Aim: to find the biaxial strain in the (001) plane at which the minimum direct gap of CaLi2GeO4 (I-42m) reaches 4.10 eV, within 0.01 eV. Method: PBEsol calculations in VASP. Calculations can be carried out at the following settings only: 0, +1.5, +3 and +4.5 %.

At 0 % the first result is 4.36 eV. The first run used an end setting of the range and its result was too high, so only settings on one side remain. The next is +3 %, which gives 4.19 eV. On a linear estimate the target lies at about +4.6 %. Of the settings available, +4.5 % is nearest. It gives 4.10 eV. This is within the tolerance, and the search ends.

The runs described above are listed below in the order in which they were carried out.

```
strain (%)  minimum direct gap (eV)
0                              4.36
3                              4.19
4.5                            4.10
```